## Crystals of space group P3m1: selecting by density

Which of these 12 crystals of space group P3m1 has a density of 10.085 g/cm³, within 0.300 g/cm³? Each candidate is calculated in turn, with r2SCAN in the unnamed code. The mean atomic mass is known for all of them. It is listed below.

```
candidate  mean atomic mass (u)
In6SbAs4P                 95.11
CuAgSn3                  105.51
WMo3N4                    65.96
Y3Sc2InP6                 54.77
Ge15Pb                    81.04
NiAuPdSn                 120.20
TiTaNb2N4                 58.83
ZrV2CN2                   38.86
Al2Ga4PN5                 36.16
Ta2Nb5VN8                 61.84
Ga7InN8                   44.68
Al4PN3                    22.62
```

The choice rests on earlier results for crystals of space group P3m1. In these, the mean atomic mass and the density mostly rise together.

Start with Al4PN3. Result: 3.011 g/cm³.

Since the result is too low, the next candidate has a higher mean atomic mass. This is CuAgSn3, with 105.51 u. Its result: 7.665 g/cm³.

The result is below the target. So the next pick is NiAuPdSn, with a higher mean atomic mass of 120.20 u. It gives 11.034 g/cm³.

The search ends without a match. The results so far and the search rule place the wanted mean atomic mass between 105.51 u and 120.20 u. No untried candidate has a mean atomic mass in that range. The closest result was that of NiAuPdSn, at 11.034 g/cm³.